The aim was to find the strain along [100] under uniaxial stress for which the density of HfSnPb2O6 (Pmm2) equals 9.59 g/cm³ to within 0.01 g/cm³. To this end, PBEsol calculations were run with VASP 6.6.1. Only the settings -0.8, 0, +0.8 and +1.6 % can be used for the runs.

The first run, at 0 %, gave 9.67 g/cm³. So far the result is too high. It is known that stretching a crystal usually lowers its density. Accordingly, +0.8 % is chosen as the next setting, and 9.63 g/cm³ is obtained. The last two results, joined by a straight line, place the target at about +1.60 %. At +1.6 %, the nearest setting available, 9.59 g/cm³ was obtained. The target of 9.59 g/cm³ is thus met within the tolerance, and the search is ended after three runs.